The task is to locate the strain along [100] under uniaxial stress for which the volume per atom of ZnSiB2C (Pmn2_1) equals 12.633 Å³, with a tolerance of 0.020 Å³. All runs use PBEsol in VASP. Calculations are available only at -1.2, 0, +1.2 and +2.4 %, so the question can be answered only for these settings.

For the first run, at 0 %, the value obtained is 12.399 Å³. It is known that stretching a crystal usually gives it more volume. With the current value too low, the search therefore continues at +1.2 %, where the result is 12.506 Å³. From a straight line through the latest two points, the target is expected at about +2.6 %. The next run therefore uses +2.4 %, the closest available setting, and yields 12.634 Å³. This lies within the tolerance, and the search ends.